For AlPO4 (P3_121), the task is to find the biaxial strain in the (0001) plane at which the in-plane stress comes to -0.407 GPa, give or take 0.080 GPa. The runs were done with CHGNet 0.3.0+D3(BJ) in the chgnet package. One thing to be aware of is that the setting cannot be varied freely. Runs are possible at -1.6, -0.8, +0.8 and +1.6 % and at no other values.

At -1.6 %, the starting point, the result is -0.845 GPa.

The current result is too low, and more stretching needs more tensile stress. Putting those two together, the next setting to try was -0.8 %. It gave -0.362 GPa.

This result is within the tolerance, which ends the search.